Calculations with PET-OMAD-S in UPET were run on one candidate at a time to find which of 12 crystals of the CsCl type had a Debye temperature of 404.0 K, within 9.0 K.

Earlier calculations had already given mean nearest-neighbour distance for every candidate. These values are listed below.

| candidate | mean nearest-neighbour distance (Å) |
|---|---|
| YCu | 2.9652 |
| NbW | 2.7796 |
| CaHg | 3.2202 |
| LuRu | 2.8466 |
| ScPd | 2.8276 |
| AlRu | 2.5757 |
| TaW | 2.7791 |
| LuPd | 2.9404 |
| AlIr | 2.5886 |
| CsCl | 3.5188 |
| VW | 2.6430 |
| SrMg | 3.5719 |

In earlier results for crystals of the CsCl type, a lower Debye temperature was mostly found where the mean nearest-neighbour distance was larger. This trend guided the search.

1. For the first candidate, ScPd, the calculated Debye temperature was 290.5 K.
2. Being too low, the value called for a crystal with a smaller mean nearest-neighbour distance. AlRu, at 2.5757 Å, was chosen and gave 492.4 K.
3. A straight line through the last two results gave about 2.6860 Å for the mean nearest-neighbour distance at the target. The candidate left closest to this was VW, at 2.6430 Å, and it gave 293.3 K.
4. A straight line through the last two results put the target at a mean nearest-neighbour distance of about 2.6056 Å. Of the remaining candidates, AlIr came nearest, with 2.5886 Å, and it gave 404.1 K.

With a result within the tolerance around the target of 404.0 K, this crystal was taken as the match after four runs.